The strain normal to the plane of MnFeCo2 (Imm2) should reach −1.043 %, within 0.200 %. The biaxial strain in the (001) plane needed for this is found from MEAM calculations in LAMMPS. Calculations are available only at the following settings: -2.4, -1.2, +1.2 and +2.4 %.

The run at −1.2 % comes first and gives 1.088 %. The value so far is too high. Since a crystal that is stretched in a plane usually gets thinner across it, the next run uses +1.2 %, which gives −0.945 %. This is within the tolerance, which ends the search after two runs.